We look for the share of Mo replaced by Ta at which Mo (bcc) has a Young's modulus of 221.94 GPa, within 8.00 GPa, and run PET-MAD-S 1.6 calculations in UPET to find it. Runs exist only at the following settings: 0, 25, 50, 75 and 100 %.

We start at 0 % and obtain 256.10 GPa. A value that is too high at the outermost setting leaves only one direction open. The search therefore tries 25 % next and obtains 227.38 GPa. The target, 221.94 GPa, is reached within the tolerance, and the search stops.